The search covers 15 crystals that contain magnesium. Its aim is a band gap of 3.8 eV, within 0.2 eV. Each step is one calculation with PBEsol in VASP 6.6.1. The formation energy of every candidate is known from earlier calculations. It is listed below.

| candidate | structure | formation energy (eV/atom) |
|---|---|---|
| MgScB4 | Pmmm | -0.5166 |
| LiMg2Pt | P6_3/mmc | -0.4811 |
| Mg4ClF7 | Pm | -3.2458 |
| MgAl2C2 | P-3m1 | -0.0937 |
| CaMg2Pb | P4/mmm | -0.1371 |
| Mg3CdTe2Se2 | Pm | -0.8477 |
| Mg2Cd2HgS5 | R3m | -0.8429 |
| CaMg2BiAs | P3m1 | -0.7243 |
| Mg3H2Cl4 | I4/mmm | -1.2005 |
| MgGePb2N4 | Ama2 | 0.1328 |
| Mg2Bi2O7 | C2/m | -1.4454 |
| SrMgF4 | P4/nmm | -3.5973 |
| Mg2In3As3 | P4mm | -0.0209 |
| Mg2GaAgS4 | Pmn2_1 | -0.9723 |
| MgHf2CdFe4Re4 | P1 | -0.0552 |

Among crystals that contain magnesium, a higher formation energy mostly goes with a smaller band gap. This rule comes from earlier results. It is used to pick the next candidate.

1. Candidate one is MgGePb2N4. The calculated value is 0.0 eV.
2. The value is too low. The search moves to a lower formation energy. For Mg3H2Cl4, with -1.2005 eV/atom, the result is 3.7 eV.

This crystal meets the target of 3.8 eV. The search ends here.